**Identifying, among crystals of four elements, a crystal with a given elastic constant C44**

To find which of 14 crystals of four elements reaches an elastic constant C44 of 23 GPa to within 3 GPa, candidates were calculated in turn using PET-MAD-S 1.6 as implemented in UPET 0.3.1.

For each candidate, the mean nearest-neighbour distance had already been calculated. These values are as follows.

```
candidate    structure  mean nearest-neighbour distance (Å)
MgSnTeSe          P3m1                                2.733
Cd2SnPb2S5         R3m                                2.826
Al3Ga3AsN5        P3m1                                1.951
La2Pd3IrSi4       P4mm                                2.606
TiWPC            P-6m2                                2.241
CdSnTeS         P4/mmm                                2.884
LaYMgOs          F-43m                                3.125
Mg2Hg4Se3S3       P3m1                                2.561
BaYSe2F         P4/mmm                                2.702
Na2TiMoO6       P4/mmm                                2.024
Mg2Zn3HgTe6       P3m1                                2.696
CoPtSeO            R3m                                2.063
AlGaSbAs           R3m                                2.513
Cd5HgTe4Se2       P3m1                                2.750
```

For crystals of four elements, earlier calculations indicate that the elastic constant C44 is mostly lower where the mean nearest-neighbour distance is larger. The search made use of this.

The first candidate is Cd2SnPb2S5, whose elastic constant C44 comes out as 29 GPa.

The value being too high, the search turns to CdSnTeS, which has a larger mean nearest-neighbour distance (2.884 Å). Its calculated value is 21 GPa.

Its result meets the target of 23 GPa within the tolerance, which identifies it as the crystal sought.